## Selecting from crystals of space group R3 by formation energy

Among 12 crystals of space group R3, one with a formation energy of −0.4915 eV/atom (tolerance 0.0800 eV/atom) is sought. The formation energy is calculated candidate by candidate using PBEsol in VASP.

Earlier calculations give the following volume per atom for the candidates:

```
candidate	volume per atom (Å³)
SrSiAs	25.2
ScAlGaInS6	19.4
Zn3Al2S6	20.2
ScGaO3	11.1
Sc2TiSbO6	12.1
LuYScAlO6	11.8
BaFe2SnO6	12.1
NaNb2CuO6	11.3
InFeBi2O6	13.4
NaHgAs3O6	18.7
LaFe2BiO6	11.3
Hf2ZnCdO6	12.1
```

Earlier results for crystals of space group R3 show that those with a larger volume per atom mostly have a higher formation energy, which guides the choice of candidate.

1. The search starts with Sc2TiSbO6, which gives −2.8189 eV/atom.
2. Too low, so SrSiAs is chosen next for its larger volume per atom of 25.2 Å³. Its result is −0.4731 eV/atom.

That matches the target of −0.4915 eV/atom, and the search stops after two runs.